At which biaxial strain in the (0001) plane does the minimum direct gap of ScGa2InO6 (R3) come to 4.349 eV, within 0.020 eV? This is determined with HSEsol in VASP 6.6.1. The calculations use structures previously relaxed with PBEsol. Calculations are available only at -1.5, -0.75, 0, +0.75 and +1.5 %.

The first run, at -0.75 %, gives 4.612 eV. The value is too high. Since a single run gives no direction, a second run follows at 0 %, giving 4.535 eV.

A linear estimate from the last two runs puts the target at about +1.81 %. The nearest setting available is +1.5 %, which gives 4.352 eV. The target of 4.349 eV is thus met within tolerance, after three runs.